## Which of the crystals of space group P1 that contain sulfur has the wanted band gap

The question is which of 10 crystals of space group P1 that contain sulfur has a band gap of 1.59 eV, within 0.04 eV. I calculate the band gap with HSE06@PBE in GPAW 26.7.0, one candidate at a time. The geometries are those relaxed with PBEsol, a separate step with another method. The mean atomic mass is known for all candidates, as listed below.

| candidate | mean atomic mass (u) |
|---|---|
| GaInAu2S6 | 77.08 |
| MgZnCd2TeS3 | 67.29 |
| Zn4Cd8Te4SeS7 | 82.27 |
| Al3GaTeSeS2 | 52.67 |
| MgZnCd2Te2S2 | 79.23 |
| Li4H4SeSO10 | 15.14 |
| Ba2SeS3 | 74.97 |
| SiGeSeS3 | 45.98 |
| GeSnSeS3 | 61.08 |
| Na10In2Se3S5 | 42.84 |

Earlier results for crystals of space group P1 that contain sulfur show that those with a higher mean atomic mass mostly have a smaller band gap, and I use that to guide the choice.

For SiGeSeS3, the first candidate, the band gap comes out at 2.93 eV. That is too high, so I take a crystal with a higher mean atomic mass next: MgZnCd2TeS3, whose mean atomic mass is 67.29 u. It gives 2.33 eV. Since the result lies above the target, I pick MgZnCd2Te2S2, whose mean atomic mass is higher at 79.23 u. It gives 2.11 eV. Too high, so I move to a higher mean atomic mass. Zn4Cd8Te4SeS7 has 82.27 u and comes out at 1.57 eV. This lies within the tolerance, so the search ends with this crystal after four runs.